For Al2GaInO6 (R3), the question is which biaxial strain in the (0001) plane gives a density of 5.923 g/cm³, with a tolerance of 0.010 g/cm³. The runs use PBE+D3(BJ) in CP2K. Calculations are available only at -3.6, -2.4, -1.2 and 0 %.

The first run, at -1.2 %, gives 5.728 g/cm³. The value found up to this point is too low. Stretching a crystal usually lowers its density, so the search moves to -2.4 %, where the result is 5.823 g/cm³. By a linear estimate from the last two runs, the target lies at about -3.7 %. The closest setting that can be used is -3.6 %, and it gives 5.920 g/cm³. The result is within the tolerance, and with that the search is complete after three runs.